The search seeks, among 12 crystals that contain gallium, one with a band gap of 6.365 eV to within 0.200 eV, calculating each candidate in turn with PBE0@PBE in GPAW. Structures had previously been relaxed with PBEsol. The mean atomic mass of each candidate is already known:

```
candidate      structure  mean atomic mass (u)
Al2GaAsP2           Imm2                  43.4
AlGaO3                R3                  28.9
GaP             wurtzite                  50.3
AgGaS2             P-4m2                  60.4
GaInO3               R-3                  46.5
Lu2AlGaO6             R3                  54.3
AlGa2N3             Imm2                  34.7
Ga5SbAs2P2            Cm                  68.2
GaTlTeSe              Pm                 120.2
Al3GaP4            P-43m                  34.3
Al3Ga2InAs2P4         Cm                  50.7
Ga2In3N5              Cm                  55.4
```

In earlier results for crystals that contain gallium, those with a higher mean atomic mass mostly showed a smaller band gap. Candidates are chosen with this in mind.

The first calculation, of AlGa2N3, yields 4.424 eV.

Since the value is too low, AlGaO3 follows, with its lower mean atomic mass of 28.9 u. The result is 6.440 eV.

This meets the target of 6.365 eV within the tolerance, so the crystal is the one looked for.